To find out which strain along [001] under uniaxial stress gives BN (zinc blende) a minimum direct gap of 8.445 eV, within 0.020 eV, we carry out a series of AM05 calculations in VASP 6.6.1. Calculations are available only at the following settings: 0, +1.2, +2.4 and +3.6 %.

Starting at 0 %, the result is 8.780 eV. Starting at the limit of the range, the first run gave too high a value. The remaining settings all lie on one side of it. Of these, +2.4 % comes next. Its run gives 8.548 eV. Following a straight line through the previous two results leads to about +3.5 %, so the next run is at +3.6 %. It gives 8.438 eV. The result lies within the tolerance of the target value, so no further runs are needed.

To summarise the procedure, the runs are set out below in the order in which they were carried out.

<table>
<tr><th>strain (%)</th><th>minimum direct gap (eV)</th></tr>
<tr><td>0</td><td>8.780</td></tr>
<tr><td>2.4</td><td>8.548</td></tr>
<tr><td>3.6</td><td>8.438</td></tr>
</table>